This section searches 11 films that contain selenium for a surface energy of 0.505 J/m², with a tolerance of 0.010 J/m². The surface energy is calculated for each candidate in turn, with PET-MAD-S 1.6 in UPET 0.3.1.

For each candidate, the mean nearest-neighbour distance is already known from earlier calculations:

| candidate | crystal structure | film | mean nearest-neighbour distance (Å) |
|---|---|---|---|
| Zn3Cd2TeSe4(100) | Imm2 | 8.5 Å | 2.489 |
| Zn5Se2S3(11-20) | R3m | 5.7 Å | 2.308 |
| MgCuSe2(100) | Pmn2_1 | 8.0 Å | 2.384 |
| Mg4CdSe5(11-20) | R3m | 6.4 Å | 2.529 |
| LaSeBr(010) | Pnma | 6.8 Å | 2.920 |
| BeSe(110) | zinc blende | 9.1 Å | 2.190 |
| Zn2SeS(11-20) | R3m | 5.8 Å | 2.307 |
| CdHgTeSe(11-20) | R3m | 9.1 Å | 2.669 |
| SnPb4Se5(110) | I4/mmm | 9.1 Å | 2.978 |
| Cd3TeSe2(10-10) | P6_3mc | 3.8 Å | 2.612 |
| Hg2SeS(10-10) | P6_3mc | 7.5 Å | 2.517 |

For films that contain selenium, earlier results suggest that the surface energy is mostly lower where the mean nearest-neighbour distance is larger. The choice of candidates follows this trend.

The search starts with CdHgTeSe(11-20), whose surface energy comes out as 0.235 J/m². To bring the value up, a crystal with a smaller mean nearest-neighbour distance is chosen: BeSe(110), at 2.190 Å. It gives 0.551 J/m². By a linear estimate from the last two results, the target lies near a mean nearest-neighbour distance of 2.260 Å. The closest remaining candidate is Zn2SeS(11-20) (2.307 Å), which gives 0.506 J/m². Since the value is within the tolerance, this crystal is the answer, and no further crystals need to be checked.